# Memo: biaxial strain in the (0001) plane needed to reach a target density for AlN (wurtzite)

This memo reports a search for the biaxial strain in the (0001) plane at which AlN (wurtzite) has a density of 3.01 g/cm³, to within 0.01 g/cm³. All runs use PBE in VASP. Only the following settings can be checked: 0, +1.5, +3 and +4.5 %.

At 0 %, the starting point, the result is 3.20 g/cm³.

So far the value is too high, and stretching a crystal usually lowers its density. On that basis +1.5 % is next. Outcome: 3.13 g/cm³.

On a linear estimate the target lies at about +4.1 %. Running at the nearest available setting, +4.5 %, yields 3.02 g/cm³.

That is within tolerance of the target, so the search stops here.